Which of the crystals that contain magnesium has the wanted band gap

Of 10 crystals that contain magnesium, I want the one whose band gap is 1.443 eV, within 0.100 eV. Calculations with PBE in VASP are done for one candidate at a time.

Earlier calculations provide the mean nearest-neighbour distance for all candidates, listed here.

```
candidate	mean nearest-neighbour distance (Å)
Mg3PbTe2Se2 (Pm)	2.7055
MgCuAsBr (P4/mmm)	2.6389
MgSiGeSnN4 (P1)	1.9025
SrMg2CdH8 (P-3m1)	1.9844
Mg2HgTe3 (Imm2)	2.8273
Mg10ZnCdO12 (P-1)	2.1205
MgTiO3 (R-3)	1.9131
Mg3Cd3Se4S2 (Cm)	2.5425
Ba2Ca2Li3MgZn4 (Pm)	3.0317
Mg2CuAg (P4/mmm)	2.7830
```

For crystals that contain magnesium, earlier results suggest that a larger mean nearest-neighbour distance mostly goes with a smaller band gap, and the choice of candidates follows this.

The first candidate is Ba2Ca2Li3MgZn4, and its band gap comes out as 0.000 eV.

Too low, so I pick Mg3Cd3Se4S2, whose mean nearest-neighbour distance is smaller at 2.5425 Å. Its result is 1.488 eV.

The search is complete after two runs, since this crystal is the one that was looked for.